A search for a target density of Si5Ge6Pb (P3m1) by adjusting the strain along [0001] under uniaxial stress

Calculations with r2SCAN in VASP 6.6.1 are used to find the strain along [0001] under uniaxial stress at which Si5Ge6Pb (P3m1) has a density of 4.819 g/cm³, to within 0.007 g/cm³. The choice is limited to -1.5, 0, +1.5 and +3 %, because runs were possible only at these settings.

A first run at 0 % results in 4.768 g/cm³.

Up to this point the value was too low. It is known that stretching a crystal usually lowers its density, so the search moved to -1.5 % and obtained 4.817 g/cm³. This meets the target within the tolerance, which ended the search.